We're looking among 12 crystals that contain palladium for one with a product of resistivity and mean free path of 11.2 ×10⁻¹⁶ Ω m², give or take 0.2 ×10⁻¹⁶ Ω m². Each candidate is calculated with PBEsol in VASP, one after the other.

Earlier calculations give us the volume per atom for each candidate. They are collected here:

\begin{tabular}{lr}
\hline
candidate & volume per atom (Å³) \\
\hline
LaPd (Cmcm) & 24.53 \\
CuPd2 (I4/mmm) & 13.53 \\
InPd3 (I4/mmm) & 15.66 \\
Li2PdSb (F-43m) & 15.58 \\
AgPd (P4/mmm) & 15.49 \\
PdBi (NiAs type) & 22.10 \\
FePd (P4/mmm) & 13.06 \\
InPd5 (R32) & 15.27 \\
In3Pd2 (P-3m1) & 19.64 \\
AuPdSnSb (P3m1) & 21.30 \\
CoNiPd2 (P-6m2) & 12.74 \\
VPd3 (I4/mmm) & 14.01 \\
\hline
\end{tabular}

We can lean on what is known for crystals that contain palladium. There, those with a larger volume per atom have mostly shown a larger product of resistivity and mean free path, and this guides the choice.

Let's begin with CoNiPd2. Its product of resistivity and mean free path is 6.7 ×10⁻¹⁶ Ω m².

We're under the target, so the next candidate should have a larger volume per atom. AuPdSnSb has 21.30 Å³, and it comes out at 11.6 ×10⁻¹⁶ Ω m².

The linear estimate says a volume per atom of about 20.60 Å³. The best match left is In3Pd2, with 19.64 Å³, and it comes out at 14.6 ×10⁻¹⁶ Ω m².

The rule of thumb doesn't hold for In3Pd2: the result got further from the target, so other things matter besides the volume per atom. Since that's too high, we look for a smaller volume per atom. For CuPd2 the volume per atom is 13.53 Å³, and the result is 7.4 ×10⁻¹⁶ Ω m².

Using a straight line through the two latest results, we'd want a volume per atom of about 16.75 Å³. Among those left, InPd3 is nearest at 15.66 Å³, and its result is 11.2 ×10⁻¹⁶ Ω m².

So this crystal is the match, and the search ends after five runs.